Using HSE06@PBE in GPAW, the band gap is calculated for candidates from a set of 11 crystals that contain silver, one after another, until one reaches 2.21 eV within 0.10 eV. The atomic positions and cell shapes were optimized in advance with another method, PBEsol. The mean atomic mass of each candidate is already known and is listed in the table below.

```
candidate,structure,mean atomic mass (u)
SrAg4Se2I2,P4/mmm,103.43
KLiAgI3,Pmm2,89.10
AlAgSe2,I-42d,73.20
TaNbAg2O6,Amm2,58.56
AgCl,rock salt,71.66
KAgBr2,P4/mmm,76.69
Na4Ag4Te2SeS,I4mm,74.14
Li5AgCl6,P-3m1,29.61
AgNbO3,R-3,49.75
CsRbInAgCl6,F-43m,65.38
SrAgP,P6_3/mmc,75.49
```

The choice is guided by earlier results for crystals that contain silver, in which a higher mean atomic mass was mostly accompanied by a smaller band gap.

The first candidate is Li5AgCl6, whose band gap comes out as 4.98 eV. This is too high, so the next candidate should have a higher mean atomic mass: AlAgSe2, with 73.20 u. It gives 2.20 eV. This is close enough to the target of 2.21 eV, and the search among the crystals ends here.